Which pressure gives the wanted lattice parameter c for NbIrRu2O8 (Imm2)

This search looks for the pressure that gives NbIrRu2O8 (Imm2) a lattice parameter c of 6.127 Å. The tolerance is 0.002 Å. Each run uses r2SCAN in the unnamed plane-wave code. Settings are fixed in advance. They are 0, 2.5, 5 and 10 GPa, and runs are possible at these only.

The opening run uses 0 GPa. It yields 6.149 Å.

So far the result is too high. Since pressure usually shortens the lattice parameters, the search moves to 5 GPa. That run gives 6.128 Å.

The target is met. The search ends here, after two runs.